The aim is to locate the biaxial strain in the (110) plane for which the Drude plasma energy of Au (fcc) comes to 9.093 eV within 0.005 eV, using r2SCAN in the unnamed code. The choice is restricted to -1.5, 0, +1.5 and +3 %, since those are the only settings at which runs can be made.

At 0 %, the first result is 9.139 eV.

That is too high, and since a single run does not show which way to go, a second run was made at -1.5 %, giving 9.144 eV.

The direction was wrong, so the search turns around to +1.5 %, where the result is 9.091 eV.

The result is within the tolerance, which ends the search after three runs.

All of the runs mentioned so far are collected below, in the order in which they were made.

| strain (%) | Drude plasma energy (eV) |
|---|---|
| 0 | 9.139 |
| -1.5 | 9.144 |
| 1.5 | 9.091 |